Goal: a minimum direct gap of 2.25 eV for Sr2MgMoO6 (I4/m), within 0.01 eV, by choice of strain along [100] under uniaxial stress. The runs are done with PBEsol in the unnamed code. The calculations can be set up for the following settings and no others: -2.4, -1.2, 0, +1.2 and +2.4 %.

A first run at 0 % returns 2.29 eV. Too high, but a single point does not tell the direction. The second run, at -1.2 %, gives 2.30 eV.

The last step went the wrong way. The next run, on the other side at +1.2 %, gives 2.25 eV. This falls within the tolerance. The search is complete after three runs.

The following table summarizes every run in the order in which it was performed.

```
strain (%)  minimum direct gap (eV)
0                              2.29
-1.2                           2.30
1.2                            2.25
```